At which pressure does the longitudinal speed of sound of Mg2Si (antifluorite) come to 7.924 km/s, within a tolerance of 0.030 km/s? This is established through calculations with PBEsol using Quantum ESPRESSO. Only the settings 0, 2, 4 and 6 GPa are accessible to calculation.

The first run, at 0 GPa, gives 7.668 km/s. The search began at the edge of the range of settings, where the computed value proved too low. All remaining candidates lie on a single side, and among them 2 GPa is examined next, with a result of 7.917 km/s. This value lies within the tolerance, and the search concludes.